# Which of the crystals that contain tellurium has the wanted density

We search among 16 crystals that contain tellurium for one with a density of 6.358 g/cm³ within 0.100 g/cm³, computing one candidate after the other with r2SCAN in the unnamed code.

The table below lists the known mean atomic mass of each candidate.

| candidate | structure | mean atomic mass (u) |
|---|---|---|
| ZnBeTeSe | Ima2 | 70 |
| CdTe | zinc blende | 120 |
| Pb6Te3SeS2 | Pmmm | 147 |
| KDyTe2 | R-3m | 114 |
| SnPb4TeSe4 | R3m | 139 |
| Hg6Te3SeS2 | Pmmm | 144 |
| SnTe | rock salt | 123 |
| HgCdTe2 | P-4m2 | 142 |
| Sn3PbTe4 | Pm-3m | 134 |
| Zn3BeTe4 | P-43m | 89 |
| Sn6Te3SeS2 | Pmmm | 103 |
| Ge6Te3SeS2 | Pmmm | 80 |
| ScGeBiTe4 | I-4m2 | 120 |
| Pb4TeSO10 | Cm | 72 |
| ZnTe | zinc blende | 96 |
| ZnTe | wurtzite | 96 |

Earlier results on crystals that contain tellurium guide the search. In that group, crystals whose mean atomic mass is higher mostly have a higher density.

The first candidate is Sn6Te3SeS2, and its density comes out as 5.880 g/cm³. We need a higher mean atomic mass and take CdTe, with 120 u. It returns 5.654 g/cm³. This result for CdTe departs from the target despite its mean atomic mass, so the rule of thumb has limits. The search goes on. We need a higher mean atomic mass and take Sn3PbTe4, with 134 u. It returns 6.759 g/cm³. A linear estimate from the last two results suggests a mean atomic mass of roughly 129 u. The closest remaining candidate is SnTe (123 u), which yields 6.333 g/cm³. With this the target 6.358 g/cm³ is reached, and this crystal is our answer. The search uses four runs.